Goal for MgSe (wurtzite): find the biaxial strain in the (0001) plane at which its isotopically pure lattice thermal conductivity at 300 K reaches 17.07 W/(m K), within 0.10 W/(m K). We calculate this with PBEsol in VASP. The available settings are limited to -2, -1, 0, +1 and +2 %, and the answer must be sought among these.

Starting point +2 %, result 18.95 W/(m K). Since the first run already used an extreme setting and its value was too high, the search can only move one way. 0 % is next and gives 18.05 W/(m K). A straight line through the last two runs hits the target at about -2.2 %. The nearest available setting is -2 %, which gives 16.10 W/(m K). From a straight line through the two latest results, the target should be near -1.0 %. At -1 %, the closest option, the result is 17.13 W/(m K). That is within the tolerance, so the search stops here after four runs.